### Reaching a wanted band gap in BN (Fmm2): a scan of the number of layers

At which number of layers does the band gap of BN (Fmm2) come to 3.77 eV, within 0.01 eV? This is answered with calculations using non-SCC DFTB+LJ in DFTB+. The crystal structures had been relaxed with rev-vdW-DF2 before these calculations. At settings other than 1, 2, 3 and 4 layers, no runs could be done.

Starting at 1 layer gives a value of 3.94 eV. With the first run at the limit of the range and its value too high, only the settings on the far side were left to try. 3 layers came next and gave 3.79 eV. The value approached the target but did not reach it, so 4 layers is tried next and gives 3.77 eV. This meets the target within the tolerance, which ended the search.